Goal: find which of 9 crystals of three elements comes to a minimum direct gap of 1.172 eV, within 0.100 eV. I ran PBE0 in PySCF, one candidate after another. The crystal structures were relaxed with PBEsol before these calculations.

Known mean atomic mass of the candidates:

| candidate | structure | mean atomic mass (u) |
|---|---|---|
| ScInN2 | P3m1 | 46.95 |
| In2TlP3 | P3m1 | 87.82 |
| VAlC2 | P6_3mc | 25.49 |
| Cd4Te3Se | R3m | 113.93 |
| ScBN2 | P3m1 | 20.95 |
| ScAlN2 | P3m1 | 24.99 |
| TaGaC2 | P6_3mc | 68.67 |
| ScGaN2 | P3m1 | 35.67 |
| Ga2PN | P-4m2 | 46.11 |

The choice follows a trend seen earlier among crystals of three elements, where a higher mean atomic mass mostly goes with a smaller minimum direct gap.

I started with ScGaN2, which gives 4.120 eV. To bring the value down I chose In2TlP3, with a higher mean atomic mass (87.82 u). It gives 1.219 eV. This crystal is the match, and the search is finished after two runs.